Nickel-doped crystals: identification of a crystal with a specified substitution energy

Among 14 nickel-doped crystals, a crystal with a substitution energy of 1.12 eV, within 0.20 eV, was sought. The substitution energy was calculated for one candidate at a time with PBEsol in the unnamed code. Values of the distance to the site's neighbours from earlier calculations are collected below for all candidates.

```
candidate  crystal structure                                                                defect  mean distance to neighbours (Å)
MnCo2Sn              Heusler                                            Ni-doped, cell of 32 atoms                             2.58
AlN              zinc blende                                            Ni-doped, cell of 54 atoms                             1.93
CaSi2                   R-3m  Ni-doped, −1.2% biaxial strain in the (0001) plane, cell of 48 atoms                             2.25
NbCoTe2                    –                                     Ni-doped, sheet, cell of 32 atoms                             2.63
Co                       hcp                                            Ni-doped, cell of 36 atoms                             2.45
Fe2Co3Ge               P-3m1                                            Ni-doped, cell of 36 atoms                             2.49
FeSi               CsCl type                                            Ni-doped, cell of 32 atoms                             2.38
Li6BrClO2             P4/mmm                                            Ni-doped, cell of 30 atoms                             1.94
Ti                       hcp                                            Ni-doped, cell of 36 atoms                             2.81
Al3Cu2                 P-3m1                                            Ni-doped, cell of 30 atoms                             2.57
BaSrTi2O6                R3m                                            Ni-doped, cell of 40 atoms                             1.92
Al5FeCu4              P4/mmm                                            Ni-doped, cell of 40 atoms                             2.46
V3Cu2                 I4/mmm                                            Ni-doped, cell of 25 atoms                             2.67
Ru6WMo                 P-6m2                                            Ni-doped, cell of 24 atoms                             2.68
```

For nickel-doped crystals, earlier results indicate that the substitution energy tends to be lower when the distance to the site's neighbours is larger. This was used to select the next candidate.

The calculation for Ni-doped Ru6WMo, taken first, yields -0.10 eV. Too low. Moving to a smaller distance to the site's neighbours, the next candidate is Ni-doped Al3Cu2 (2.57 Å), which yields -1.39 eV. Against the rule of thumb, Ni-doped Al3Cu2 lies further from the target. Other factors than the distance to the site's neighbours evidently matter. The search continues. To raise the result, a candidate with a smaller distance to the site's neighbours was selected: Ni-doped CaSi2, with 2.25 Å. It gives 1.11 eV. With this result within the tolerance, the search is complete. It required three runs.